## SiGe7 (P3m1): volume per atom against strain along [0001] under uniaxial stress

The volume per atom of SiGe7 (P3m1) should come to 22.160 Å³, within 0.030 Å³. Runs with PBEsol in GPAW search for the strain along [0001] under uniaxial stress that gives it. We can run at -4.5, -3, -1.5 and 0 % only.

The first run, at 0 %, gives 22.540 Å³. The current result is too high. This points to -3 %, because stretching a crystal usually gives it more volume, and the run at -3 % gives 22.140 Å³. This is within tolerance of the target, so the search ends. By interpolation between runs, the value 22.160 Å³ falls at about -2.85 %.